# Determination of the biaxial strain in the (001) plane at which AlCu2BS4 (I-4) attains a prescribed mean nearest-neighbour distance

The task is to find the biaxial strain in the (001) plane at which the mean nearest-neighbour distance of AlCu2BS4 (I-4) reaches 2.077 Å, within 0.001 Å. This is answered by calculations with HISS in the unnamed code. A run may be performed at each of the settings -0.8, 0, +0.8 and +1.6 %, but at no other setting.

The search begins at 0 %, where the result is 2.068 Å. With the value too low, the choice of the next setting follows from physics: stretching a crystal usually moves its atoms apart. The run at +1.6 % gives 2.077 Å. The result agrees with the target of 2.077 Å within the tolerance, so the search is complete after two runs.